The study seeks the biaxial strain in the (001) plane at which TiNiSi (Pnma) has a volume per atom of 13.286 Å³, within 0.040 Å³. We run PBEsol in VASP 6.6.1 to find it. Runs are available at -1.5, 0, +1.5 and +3 % and at no other setting.

We start at 0 % and obtain 12.802 Å³. The value so far is too low. Since stretching a crystal usually gives it more volume, the search moves to +3 %, which gives 13.312 Å³. This is within the tolerance, so the search ends.